## Effect of share of Zn replaced by Be on the mean nearest-neighbour distance of ZnS (zinc blende), with a target value in view

Using PET-OMAD-S in UPET, I look for the share of Zn replaced by Be at which ZnS (zinc blende) reaches a mean nearest-neighbour distance of 2.113 Å, within 0.008 Å. Runs are available at 0, 25, 50, 75 and 100 % and at no other settings.

I start at 0 % and obtain 2.320 Å. My first run used the setting at one end of the range, and its result came out too high. That leaves only settings on one side, so I ran 50 % next, which gives 2.169 Å. Fitting a straight line to the last two runs, I expect the target near 69 %. The run at 75 %, the nearest option, gives 2.136 Å. Drawing a straight line through the last two results puts the target near 92 %. At 100 %, the nearest setting, I obtain 2.096 Å. Outcome: no suitable setting. 75 % and 100 % are neighbouring settings whose results enclose 2.113 Å, but each misses the tolerance. Best of the two is 100 % (2.096 Å). By linear interpolation the target would be met at about 89 %.